The biaxial strain in the (010) plane at which the band gap of SiGe3O8 (P2/m) reaches 1.709 eV, within 0.010 eV, is determined from PW91 calculations performed with SIESTA. Structural relaxation was performed separately, using PBEsol, before the properties were computed. The accessible settings were limited to 0, +0.8, +1.6 and +2.4 %, and no intermediate values were considered.

At +0.8 %, a value of 1.788 eV is obtained. The result is too high. Since a single run does not indicate which direction to take, a further calculation at 0 % is made, yielding 1.877 eV. From a straight line through the two most recent results, the target is expected at about +1.51 %. At +1.6 %, the nearest available setting, 1.711 eV is obtained. This result is within the tolerance, so the search was concluded.